# Controlling the lattice parameter a of MgZn3O4 (Pm) by share of Zn replaced by Cd

Calculations with PBEsol in VASP 6.6.1 serve to find the share of Zn replaced by Cd that brings the lattice parameter a of MgZn3O4 (Pm) to 5.362 Å, to within 0.020 Å. Calculations are available only at 0, 33.3, 66.7 and 100 %, so the answer must be chosen from these settings.

At 100 %, the starting point, the result is 5.619 Å. A value above the target at the extreme first setting leaves only the settings on one side. Of these, 33.3 % comes next and yields 5.356 Å. The target of 5.362 Å is thereby reached within the tolerance, after two runs in total. Interpolating between the calculated settings, 5.362 Å itself corresponds to roughly 34.8 %.